Using VASP 6.6.1 with PBEsol, we search for the thickness of a film with (110) faces at which MgCdSe2 (I-42d) reaches an electron affinity of 3.664 eV, within 0.020 eV. Calculations are available only at the following settings: 4.2, 6.4, 8.5 and 10.6 Å.

A first run at 8.5 Å yields 4.031 eV. This lies above the target. To learn which way the value moves, we add a run at 6.4 Å, and it gives 3.817 eV. We are closer now, though not yet there, so we go on in the same direction to 4.2 Å. This gives 3.656 eV. The result lies within the tolerance, so no further runs are needed.

The following table gathers every run from this section, in the order in which it was performed.

| thickness (Å) | electron affinity (eV) |
|---|---|
| 8.5 | 4.031 |
| 6.4 | 3.817 |
| 4.2 | 3.656 |